Runs with PBE in CP2K 2026.2 were used to locate the biaxial strain in the (100) plane at which the minimum direct gap of TiSi2O6 (C222) equals 4.324 eV to within 0.020 eV. These runs start from structures that had already been relaxed with LDA. The set of possible settings is fixed: -2.4, -1.2, 0, +1.2 and +2.4 %.

A first calculation at -2.4 % returns 4.485 eV.

The opening run was at the limit of the settings and gave too high a value. All other settings are therefore on the same side, and 0 % came next. It returned 4.336 eV.

With 4.336 eV at 0 %, the target of 4.324 eV is met. The search took two runs.